Here we search for the biaxial strain in the (001) plane that gives MnWMoB2 (Cmmm) a density of 11.595 g/cm³, with a tolerance of 0.010 g/cm³, by running PBEsol calculations in VASP 6.6.1. Runs are available at -2.25, -1.5, -0.75 and 0 % and at no other settings.

The first run, at 0 %, gives 11.402 g/cm³. The value so far is too low. We know that stretching a crystal usually lowers its density, so the next setting to try is -1.5 %. It gives 11.597 g/cm³. This lies within the tolerance, so we are done. Interpolated between the runs, the setting for exactly 11.595 g/cm³ is about -1.485 %.